Density of K2TeCl6 (Fm-3m) as a function of pressure

The task: find the pressure at which the density of K2TeCl6 (Fm-3m) comes to 2.898 g/cm³, within 0.020 g/cm³. The runs use r2SCAN in the unnamed code. The choice of settings is fixed. Calculations can be done at 0, 1, 2 and 4 GPa, and at no other values.

Run one is at 0 GPa. It yields 2.639 g/cm³.
Here the result is too low. It is known that pressure raises the density. Following this, we try 2 GPa. It yields 2.902 g/cm³.
The result matches 2.898 g/cm³ within the tolerance. We stop here.
Interpolating between the runs, the value would be exactly 2.898 g/cm³ near 1.97 GPa.